### Finding the share of Cd replaced by Mg at which CdO (rock salt) reaches a target mean nearest-neighbour distance

Using VASP 6.6.1 with PBE, we search for the share of Cd replaced by Mg that gives CdO (rock salt) a mean nearest-neighbour distance of 2.22 Å, accepting any result within 0.01 Å of this value. Runs are available at 0, 25, 50, 75 and 100 % and at no other setting.

A first calculation at 50 % gives a value of 2.29 Å. The first value is above the target, and to learn which direction to take, we perform a second run at 75 %, where the result is 2.22 Å. With this value inside the tolerance, the search is complete after two runs.